### Target effective hole mass across crystals of space group P1

One at a time, 12 crystals of space group P1 are calculated with PBE in SIESTA until one reaches an effective hole mass of 0.381 mₑ, within 0.060 mₑ. The geometries used here were relaxed with PBEsol in an earlier step. From earlier calculations, the candidates have the following band gaps:

| candidate | band gap (eV) |
|---|---|
| ZrHf3S8 | 0.96 |
| Si10Ge5Pb | 0.33 |
| Mg4Si2GeSnN8 | 2.82 |
| Si3GeSnC | 0.31 |
| Y2Sc6AlGaN10 | 0.34 |
| ZrHf2Si3N8 | 2.64 |
| Mg4SiGeSn2N8 | 2.19 |
| Zn4Cd6TeSe3S6 | 1.24 |
| B3P2C6N | 1.64 |
| Zn2Cd3TeSeS3 | 1.08 |
| Al5InAs2P4 | 1.47 |
| Sc2AlGa4InO12 | 2.66 |

In earlier results for crystals of space group P1, those with a larger band gap mostly have a larger effective hole mass. The choice of candidate follows this trend.

1. Candidate one is Zn2Cd3TeSeS3, at 0.291 mₑ.
2. Below the target. Next is Zn4Cd6TeSe3S6, whose band gap is larger at 1.24 eV, giving 0.274 mₑ.
3. Against the rule of thumb, Zn4Cd6TeSe3S6 lands further from the target. The band gap alone does not decide the outcome, and the search continues. A larger band gap should raise the result, so Al5InAs2P4 (1.47 eV) follows and gives 0.293 mₑ.
4. By a linear estimate from the last two results, the target lies near a band gap of 2.54 eV. The closest candidate left is ZrHf2Si3N8 (2.64 eV), which yields 1.551 mₑ.
5. Linear estimate: a band gap of about 1.55 eV. Nearest remaining candidate: B3P2C6N, at 1.64 eV, giving 0.379 mₑ.

The search ends here. This crystal meets the target of 0.381 mₑ.